Among 8 crystals that contain lead, the crystal with a band gap of 2.97 eV, within 0.10 eV, was searched for by calculating candidates individually with r2SCAN in the unnamed code. The candidates and their known mean atomic masses are listed in the table below.

| candidate | structure | mean atomic mass (u) |
|---|---|---|
| LiPbP | P4_2/mmc | 82 |
| HfAl2PbO6 | P4/mmm | 54 |
| Ge2SnPb | Pm | 118 |
| Zr2TiPb3O9 | Amm2 | 66 |
| HgPb2F6 | I4/mmm | 81 |
| GePb3O4 | I4mm | 95 |
| CoPb2 | I4/mcm | 158 |
| Pb4TeSe3 | R3m | 149 |

In previous work on crystals that contain lead, crystals with a higher mean atomic mass were found for the most part to have a smaller band gap. This observation informed the order in which candidates were examined. CoPb2 was calculated first, with a band gap of 0.00 eV. The result lies below the target. The next candidate, Zr2TiPb3O9, has a lower mean atomic mass (66 u) and gave 2.99 eV. As the value lies within the tolerance, this is the crystal sought, found after two runs.